For TiTaN2 (P-6m2), the pressure is sought that yields a Fermi velocity of 3.96 ×10⁵ m/s, with a tolerance of 0.01 ×10⁵ m/s. Answers are obtained from SCAN calculations carried out with GPAW 26.7.0. The crystal structures entering these calculations had been optimized with LDA. Runs could be performed exclusively at 0, 2, 4 and 8 GPa, and no intermediate settings were considered.

We begin at 8 GPa, which gives 4.06 ×10⁵ m/s.

A result that is too high at the outermost setting leaves only one direction open. The subsequent run therefore used 4 GPa, for which the value was 4.01 ×10⁵ m/s.

A linear estimate based on the last two runs places the target near 0.0 GPa. The closest available setting is 0 GPa, which yields 3.96 ×10⁵ m/s.

This falls within the tolerance, and the search is accordingly concluded.